### Search among crystals that contain aluminium for a target volume per atom

The search covers 10 crystals that contain aluminium. Volume per atom is calculated successively with LDA in VASP until a value within 0.5 Å³ of 18.0 Å³ is found. Mean atomic mass is already known for each candidate:

| candidate | structure | mean atomic mass (u) |
|---|---|---|
| AlGa5Sb4As2 | C222 | 84.37 |
| Al2AuPd | Heusler | 89.34 |
| Al8NiAg7 | Pm-3m | 64.35 |
| Al2Cd | CdI2 type | 55.46 |
| Al3Rh | P6_3/mmc | 45.96 |
| AlGePbH | P3m1 | 76.95 |
| Al4CoNi3Si4 | P2_1/m | 37.94 |
| AlGaInSb3 | P3m1 | 96.13 |
| Al3BAs4 | R3m | 48.93 |
| VAlO3 | cubic perovskite | 25.18 |

Earlier results for crystals that contain aluminium show that those with a higher mean atomic mass mostly have a larger volume per atom. This guides the choice of candidates.

The search starts with Al8NiAg7, which gives 15.1 Å³.

This is too low, so a crystal with a higher mean atomic mass is next: AlGePbH, with 76.95 u. It gives 18.0 Å³.

This is the crystal being searched for, and the search ends.